Target volume per atom for Li2NbSe2 (P-4m2): search over the biaxial strain in the (001) plane

This section finds the biaxial strain in the (001) plane that gives Li2NbSe2 (P-4m2) a volume per atom of 20.818 Å³. The tolerance is 0.040 Å³. r2SCAN calculations in GPAW are used. The choice of setting is limited to 0, +0.8, +1.6 and +2.4 %.

The first run, at +1.6 %, gives 20.937 Å³. The current result is too high. It is known that stretching a crystal usually gives it more volume. This points to 0 %, which gives 20.572 Å³. A straight line through the last two runs reaches the target at about +1.08 %. The nearest available setting is +0.8 %. It gives 20.752 Å³. The search ends without a match. The target of 20.818 Å³ sits between the results for +0.8 % and +1.6 %. These settings are adjacent, and neither result is close enough. The best is +0.8 %, giving 20.752 Å³. Interpolating linearly gives an estimate of about +1.09 %.